Search among 10 crystals that contain barium for a bulk modulus of 29 GPa, within 6 GPa. Method: PBEsol in the unnamed plane-wave code, one candidate per run.

Mean nearest-neighbour distance from earlier calculations, by candidate:

```json
[
  {"candidate": "BaSrCa8 (P4/m)", "mean nearest-neighbour distance (Å)": 3.861},
  {"candidate": "Ba5Br8Cl2 (P4/n)", "mean nearest-neighbour distance (Å)": 3.178},
  {"candidate": "Ba3Na3Bi2P (P-6)", "mean nearest-neighbour distance (Å)": 3.237},
  {"candidate": "Ba3AlO5 (I4/mcm)", "mean nearest-neighbour distance (Å)": 2.177},
  {"candidate": "Ba3ZrTi2O9 (P-3m1)", "mean nearest-neighbour distance (Å)": 2.154},
  {"candidate": "BaSrCu2S2F2 (P4mm)", "mean nearest-neighbour distance (Å)": 2.429},
  {"candidate": "BaPbO2 (R-3m)", "mean nearest-neighbour distance (Å)": 2.297},
  {"candidate": "BaScBO3F2 (P-62c)", "mean nearest-neighbour distance (Å)": 1.803},
  {"candidate": "BaTi2PbO6 (Fm-3m)", "mean nearest-neighbour distance (Å)": 2.136},
  {"candidate": "Ba2CdSe2F2 (P-4m2)", "mean nearest-neighbour distance (Å)": 2.638}
]
```

The choice relies on earlier results for crystals that contain barium: where the mean nearest-neighbour distance is larger, the bulk modulus is mostly lower. The search begins with Ba2CdSe2F2, which gives 50 GPa. A candidate with a larger mean nearest-neighbour distance should bring the value down. The next one is Ba5Br8Cl2, whose mean nearest-neighbour distance is 3.178 Å, and it gives 25 GPa. This crystal matches the target of 29 GPa. The search ends after two runs.